The question here is which biaxial strain in the (001) plane gives In3SbAsP (Imm2) a density of 5.257 g/cm³, within 0.005 g/cm³. I calculated it with TPSS in VASP 6.6.1. The only settings available for runs are -0.75, 0, +0.75 and +1.5 %.

At 0 % the result is 5.220 g/cm³. The result so far is too low. Since stretching a crystal usually lowers its density, I moved to -0.75 %, which gives 5.256 g/cm³. The target of 5.257 g/cm³ is met within the tolerance, and the search stops.